**Screening crystals that contain oxygen by density**

Which of these 13 crystals that contain oxygen has a density of 7.288 g/cm³, give or take 0.100 g/cm³? We work through them one by one with LDA runs in VASP.

Known mean atomic mass values for the candidates:

| candidate | mean atomic mass (u) |
|---|---|
| Ta2O5 (Pmm2) | 63 |
| LaYCo2O6 (R32) | 44 |
| Ba2NbBiO6 (Fm-3m) | 67 |
| Zr2TiO6 (Immm) | 36 |
| CaSnO3 (P4mm) | 41 |
| Ba2TaBiO6 (I4/m) | 76 |
| ZrGeO4 (I4_1/a) | 38 |
| LuAl2BiO6 (P4/mmm) | 53 |
| TiZnWO6 (Cm) | 44 |
| SrHfO3 (I4/mcm) | 63 |
| Ba2ZnWO6 (Fm-3m) | 62 |
| ZrHfO4 (Pmmn) | 56 |
| ZrO2 (fluorite) | 41 |

Earlier work on crystals that contain oxygen suggests a rule of thumb: where the mean atomic mass is higher, the density is mostly higher too. We follow it here.

We started with LuAl2BiO6. Its density comes out at 8.986 g/cm³.

Too high, so we chose Zr2TiO6, with a lower mean atomic mass of 36 u. It gives 5.982 g/cm³.

Below target. Next is LaYCo2O6, with a higher mean atomic mass (44 u). Result: 7.239 g/cm³.

This one fits 7.288 g/cm³ within the tolerance, so the search ends here after three runs.